Question for this entry: which of the 11 crystals of space group Imma reaches a minimum direct gap of 3.341 eV (within 0.200 eV)? Each candidate gets its own PBE calculation in Quantum ESPRESSO.

Earlier calculations give the following formation energies for the candidates:

```
candidate,formation energy (eV/atom)
LaGaO3,-2.6369
BaPbO3,-1.6866
BaSrCl2F2,-3.2678
Zr2SnN4,-0.8628
SrSnO3,-2.1581
Hf2SnN4,-0.9405
Y2BiSbO7,-2.3443
Y2TaBiO7,-2.8011
GaInCdO4,-1.5155
MgF2,-3.4318
Y2NbBiO7,-2.7536
```

Earlier results for crystals of space group Imma show that those with a higher formation energy mostly have a smaller minimum direct gap. I use this to choose the next candidate.

First run: Zr2SnN4, with a minimum direct gap of 1.448 eV.

To bring the value up I chose BaPbO3, whose formation energy of -1.6866 eV/atom is lower. Its result is 0.247 eV.

I expected BaPbO3 to come closer, but it moved away. The formation energy does not tell the whole story. To bring the value up I chose BaSrCl2F2, whose formation energy of -3.2678 eV/atom is lower. Its result is 5.676 eV.

The linear estimate from the last two results is a formation energy of about -2.5877 eV/atom. The closest remaining candidate is LaGaO3, at -2.6369 eV/atom, which gives 3.393 eV.

Good enough: this crystal meets the target, and it took four runs.